## Finding a wanted maximum zone-centre phonon frequency without LO shift among crystals of space group R3m

Target: a maximum zone-centre phonon frequency without LO shift of 561 cm⁻¹, within 20 cm⁻¹, among 11 crystals of space group R3m. Candidates are computed in turn with MACE-MPA-0 in MACE.

Earlier calculations already provide the volumes per atom of the candidates, shown here:

```
candidate	volume per atom (Å³)
GaIn4As2P3	26.78
Hg2BiCl	36.84
ZnCdO2	14.57
ZrHf4C4O	12.53
LiFeO2	10.05
AlBSb2	23.88
Zn4CdTeS4	23.14
TiNbC	13.73
GaBP2	15.84
V2Ga2CoRe3	13.73
Ba4GeTe4Se	39.34
```

For crystals of space group R3m, earlier results suggest that the maximum zone-centre phonon frequency without LO shift is mostly lower where the volume per atom is larger, so the choice follows the volume per atom.

First candidate: ZnCdO2, with a maximum zone-centre phonon frequency without LO shift of 517 cm⁻¹.

The result is too low. Next comes ZrHf4C4O, whose volume per atom is smaller (12.53 Å³). It gives 661 cm⁻¹.

To come down, the next choice is TiNbC, whose volume per atom of 13.73 Å³ is larger. It gives 564 cm⁻¹.

The result meets the target of 561 cm⁻¹, which ends the search with this crystal.